Among 11 films with (001) faces that contain boron, one is sought with a surface energy of 2.552 J/m², within 0.070 J/m². Since each surface energy must be calculated with SevenNet-0 in SevenNet, the candidates are taken one by one. The following table gives the mean nearest-neighbour distance of the candidates, as obtained in earlier calculations.

\begin{tabular}{lrrr}
\hline
candidate & crystal structure & film & mean nearest-neighbour distance (Å) \\
\hline
Mg2MnB6(001) & C2/m & 12.3 Å & 1.890 \\
CoB(001) & Pnma & 5.8 Å & 1.926 \\
FeB(001) & Pnma & 6.0 Å & 1.908 \\
Fe2MoB4(001) & Immm & 6.3 Å & 1.947 \\
GdB12(001) & Fm-3m & 7.5 Å & 1.714 \\
VB(001) & Cmcm & 5.9 Å & 1.993 \\
ThB12(001) & Fm-3m & 7.6 Å & 1.730 \\
MnB(001) & Pnma & 6.2 Å & 1.952 \\
NiB(001) & Cmcm & 10.4 Å & 1.905 \\
ScBN2(001) & C2/m & 9.8 Å & 1.634 \\
CoWB(001) & Pnma & 13.1 Å & 2.161 \\
\hline
\end{tabular}

In earlier results for films with (001) faces that contain boron, the mean nearest-neighbour distance and the surface energy mostly rise together: a larger mean nearest-neighbour distance goes with a higher surface energy. This is used to select the next candidate. We begin with GdB12(001), which gives 2.404 J/m². The value is below the target, which points to a larger mean nearest-neighbour distance. Accordingly, ThB12(001) (mean nearest-neighbour distance 1.730 Å) is calculated and gives 1.941 J/m². This departs from the rule of thumb: ThB12(001) lies further from the target. The mean nearest-neighbour distance is thus not the only factor, and the search proceeds. Since the value lies below the target, Mg2MnB6(001) follows, with its larger mean nearest-neighbour distance of 1.890 Å. It yields 1.618 J/m². The result for Mg2MnB6(001) moved away from the target, against the rule of thumb, so the mean nearest-neighbour distance is not all that counts. The search continues. Since the value lies below the target, VB(001) follows, with its larger mean nearest-neighbour distance of 1.993 Å. It yields 3.412 J/m². According to a straight line through the last two points, the target lies at a mean nearest-neighbour distance of about 1.944 Å. The remaining candidate closest to this is Fe2MoB4(001) (1.947 Å), giving 2.564 J/m². This crystal is therefore the one that was sought, and the search ends here.